We sought the strain along [0001] under uniaxial stress at which the c-axis lattice thermal conductivity at 300 K of GaInBP3 (P3m1) reaches 4.82 W/(m K), within 0.10 W/(m K), using PET-OMat-S+D3(BJ) calculations in UPET. Runs can be carried out only at -3, -2, -1 and 0 %, with no intermediate settings.

The first run, at -2 %, gives 6.60 W/(m K). As the value exceeds the target and one run alone gives no indication of direction, we tried 0 % next and obtained 7.60 W/(m K). The direction proved wrong, so we continued at -3 %, on the opposite side, where the result is 4.78 W/(m K). This agrees with the target of 4.82 W/(m K) within the tolerance, and the search therefore ends here. By interpolating between the calculated points, we estimate that exactly 4.82 W/(m K) is reached near -2.98 %.

A full record of these runs, arranged in the order in which they were performed, is given in the table that follows.

```
strain (%)	c-axis lattice thermal conductivity at 300 K (W/(m K))
-2	6.60
0	7.60
-3	4.78
```